The question here is at which biaxial strain in the (100) plane the volume per atom of InCuPI (I2_12_12_1) reaches 25.7 Å³, within 0.1 Å³. We answer it with PBEsol calculations in VASP. The available settings are limited to -3, -1.5, 0, +1.5 and +3 %.

The first run, at 0 %, gives 26.3 Å³.

Our current value is too high, and stretching a crystal usually gives it more volume. The search therefore moves to -3 %, which gives 25.7 Å³. The result falls within the tolerance, so the search is finished after two runs.